The objective was a mean nearest-neighbour distance of 3.023 Å (tolerance 0.001 Å) for Bi2Te2Se (single layer), adjusted through the biaxial strain in its plane. Runs were done in GPAW 26.7.0 with LDA. No runs could be made outside the settings -0.8, 0, +0.8 and +1.6 %.

The first run, at 0 %, gave 3.009 Å.

The last result was too low. The next setting, +0.8 %, was chosen on the side indicated by the fact that stretching a crystal usually moves its atoms apart. It gave 3.016 Å.

A straight-line estimate through the last two results gave roughly +1.60 %. Rounded to the nearest available setting, +1.6 %, this yielded 3.023 Å.

This was within the tolerance, and the search ended after three runs.